Which share of Cs replaced by K brings the Debye temperature of CsRbBr2 (P4/mmm) to 131.35 K, give or take 0.60 K? Runs with PBE in the unnamed code settle it. The available runs cover 0, 33.3, 66.7 and 100 % and nothing in between.

The search opens at 33.3 %, where the result is 129.73 K. To see which way the value moves after a first result that is too low, we add a run at 0 % and obtain 124.39 K. That step went the wrong way, so the next run lies on the other side, at 66.7 %. It gives 131.12 K. With the target reached within the tolerance, no further runs are needed. In total the search took three runs.